My question here is which of 11 crystals of space group Cmcm reaches a density of 5.650 g/cm³, with a tolerance of 0.200 g/cm³. I answered it by calculating candidates one after another with rev-vdW-DF2 in VASP 6.6.1. The candidates and their known mean atomic masses are as follows.

| candidate | mean atomic mass (u) |
|---|---|
| GaB2N3 | 22.23 |
| NaCl | 29.22 |
| CoSbH3 | 36.74 |
| AgBiCl2O | 80.75 |
| SrCdTeO | 85.91 |
| HgS | 116.33 |
| CuBiTeCl2 | 94.21 |
| CuBiSCl2 | 75.10 |
| GeH4 | 15.33 |
| CuC2N3 | 21.60 |
| TaPtTe5 | 144.86 |

My choice is guided by earlier results for crystals of space group Cmcm, in which those with a higher mean atomic mass mostly also show a higher density.

I began with HgS, for which the density comes out as 8.640 g/cm³. This is too high, so I turned to a crystal with a lower mean atomic mass: CoSbH3, whose mean atomic mass is 36.74 u. It gives 5.671 g/cm³. With 5.671 g/cm³, CoSbH3 lies within the tolerance of the target, and the search ends after two runs.